One candidate at a time, LAK calculations in VASP give the density of 10 crystals that contain molybdenum, with the aim of reaching 8.75 g/cm³ within 0.20 g/cm³. The table below gives the known mean atomic mass of each candidate.

| candidate | structure | mean atomic mass (u) |
|---|---|---|
| W5Mo2N7 | P-6m2 | 86.37 |
| ZrMoN2 | P6_3/mmc | 53.80 |
| TiAlMo | half-Heusler | 56.93 |
| CrAlMo | I4mm | 58.31 |
| CdMoSnO6 | P312 | 47.01 |
| HfW2MoSi5 | Cm | 86.95 |
| NbPt4MoSi6 | Pm | 94.81 |
| VMo | CsCl type | 73.45 |
| TaMo3N4 | P-3m1 | 65.60 |
| Cr3Mo | Fm-3m | 62.98 |

The search is guided by earlier results for crystals that contain molybdenum, in which those with a higher mean atomic mass mostly also have a higher density. The first candidate is TaMo3N4, and its density comes out as 10.38 g/cm³. The result lies above the target. The next candidate therefore has a lower mean atomic mass: TiAlMo, at 56.93 u, which gives 4.83 g/cm³. The last two results, joined by a straight line, point to a mean atomic mass of about 63.05 u. Running Cr3Mo (62.98 u), the nearest remaining, gives 8.07 g/cm³. For reference, the mean atomic mass sought lies in the interval from 62.98 u to 65.60 u, as follows from the results so far and the rule used to choose candidates. The untried candidates all lie outside this interval. The search therefore closes without a match, and the closest computed value is 8.07 g/cm³, for Cr3Mo.